We look among 12 crystals of three elements for one with an elastic constant C13 of 108.96 GPa, within 3.00 GPa. The elastic constant C13 is calculated with rigid-ion Morse in LAMMPS, one candidate after another.

The following table gives the volume per atom for each candidate. All values come from earlier calculations.

| candidate | structure | volume per atom (Å³) |
|---|---|---|
| ZrCoO3 | R-3 | 12.00 |
| SrMgO2 | P4/mmm | 13.98 |
| ZnSiO3 | R-3 | 9.07 |
| SrCaO2 | P-6m2 | 15.34 |
| ZrZnO3 | R3c | 11.54 |
| Mg2GeO4 | I-42d | 12.36 |
| CaZn2O3 | P3m1 | 13.75 |
| Zn2GeO4 | I-42d | 12.05 |
| Mg2Zn3O5 | R3m | 11.83 |
| ZnCoO2 | P3m1 | 11.79 |
| Zr4TiO10 | R-3m | 10.82 |
| Sr3MgO4 | P4/mmm | 15.49 |

To guide the choice, we rely on earlier results for crystals of three elements: in these, a larger volume per atom is mostly found together with a lower elastic constant C13.

For CaZn2O3, the first candidate, the calculation yields 80.54 GPa. The result lies below the target, and we therefore turn to a crystal with a smaller volume per atom: Mg2GeO4, whose volume per atom is 12.36 Å³. It gives 110.36 GPa. With this value inside the tolerance, the search is complete after two runs, and this crystal is the one sought.